### Steering the in-plane stress of LiC6 (P6/mmm) with the biaxial strain in the (0001) plane

The in-plane stress of LiC6 (P6/mmm) should come to -39.3 GPa, within 3.0 GPa. The question is which biaxial strain in the (0001) plane achieves this, and PBEsol calculations in GPAW settle it. The calculations could be run only at -3, -1.5, +1.5 and +3 %.

We start at +1.5 %. The result is 15.5 GPa. A known effect guides the next step: more stretching needs more tensile stress. The value so far is too high. So the search moves to -1.5 %. That run gives -17.8 GPa. By a linear estimate, the target lies near -3.4 %. The next run uses the closest setting, -3 %. It returns -38.4 GPa. This meets the target closely enough, and the search ends.